My goal was to find, among 14 crystals of space group Amm2 that contain nitrogen, one whose density comes to 6.35 g/cm³ within 0.40 g/cm³. I ran PET-OMAD-S calculations in UPET 0.3.1 for one candidate at a time.

Here are the candidates with their mean atomic mass, which I had beforehand:

| candidate | mean atomic mass (u) |
|---|---|
| Ta3Nb2N5 | 80 |
| AlIn3P3N | 60 |
| Al3B3PN5 | 18 |
| HfTaNb4N6 | 68 |
| In4P3N | 71 |
| Nb5MoN6 | 54 |
| ZrHf4NbC2N4 | 82 |
| In4As3N | 87 |
| Al4P3N | 27 |
| Nb2CN | 53 |
| Al2B2SbN3 | 30 |
| TiPN3 | 24 |
| TiW2CN2 | 76 |
| SnPN3 | 38 |

I chose with one rule in mind: for crystals of space group Amm2 that contain nitrogen, earlier results show the mean atomic mass and the density mostly rise together, so a higher mean atomic mass points to a higher density. First up was TiW2CN2, at 12.58 g/cm³. That was too high. I tried Al2B2SbN3 next, with a mean atomic mass of 30 u, which is lower, and found 3.51 g/cm³. The last two points, on a straight line, suggest a mean atomic mass of about 44 u. Among those left, SnPN3 is nearest with 38 u. It came out at 4.62 g/cm³. A linear estimate from the two latest results gives a mean atomic mass near 50 u. I picked Nb2CN, whose mean atomic mass of 53 u is closest, and found 8.13 g/cm³. After four runs, I have to stop the search without a match. Going by the results so far and the rule I used to pick candidates, the crystal we want should have a mean atomic mass between 38 u and 53 u, but none of the candidates I haven't tried yet falls in that range. The closest I got was SnPN3's, at 4.62 g/cm³.